Control of density in FeNi7 (Cmmm) by strain along [001] under uniaxial stress

At which strain along [001] under uniaxial stress does the density of FeNi7 (Cmmm) reach 9.184 g/cm³, within 0.009 g/cm³? This is answered by calculations with PBEsol in VASP. Calculations are available only at the following settings: -2.4, -1.2, 0, +1.2 and +2.4 %.

Starting at 0 %, the calculation gives 9.249 g/cm³. So far the value is too high. It is known that stretching a crystal usually lowers its density. The search therefore moves to +2.4 %, with the result 9.161 g/cm³. The target lies between the results at 0 % and +2.4 %, so the next run is at +1.2 %, between the two. It gives 9.204 g/cm³. The target of 9.184 g/cm³ falls between the results of two adjacent settings, +1.2 % and +2.4 %. Both miss the tolerance. The nearer result belongs to +1.2 % and is 9.204 g/cm³. On a straight line between the two results, the target is reached at about +1.8 %.